The question addressed was at what pressure the density of HfSnO4 (P4/mmm) would be 9.41 g/cm³, with a tolerance of 0.02 g/cm³. It was answered by a series of PET-OMat-S+D3(BJ) calculations in UPET 0.3.1. Runs were possible only at the following settings: 0, 4, 8 and 12 GPa.

The initial setting was 0 GPa, for which 9.11 g/cm³ was obtained. The current value was too low, and because pressure raises the density, the search turned to the side this implied. At 4 GPa the result was 9.26 g/cm³. Drawing a straight line through the two most recent results gave an estimate of about 8.0 GPa. At 8 GPa, the nearest setting available, the value was 9.41 g/cm³. This value satisfied the tolerance set for the target, and the search finished after three runs in total.

The table below lists each of these runs in the order in which it was performed.

```
pressure (GPa)  density (g/cm³)
0                          9.11
4                          9.26
8                          9.41
```